**Finding the biaxial strain in the (11-20) plane that gives Ga2TeSe (R-3m) its wanted strain normal to the plane**

Calculations with PBEsol in VASP tell us at which biaxial strain in the (11-20) plane the strain normal to the plane of Ga2TeSe (R-3m) equals -1.6 % within 0.2 %. Only the settings -2, -1, +1 and +2 % are available for a run, and the search stays within them.

We start at +1 % and obtain -0.8 %.

So far the value is too high. We know that a crystal that is stretched in a plane usually gets thinner across it. This points to +2 % as the next setting, and it yields -1.6 %. The result falls within the tolerance, which completes the search.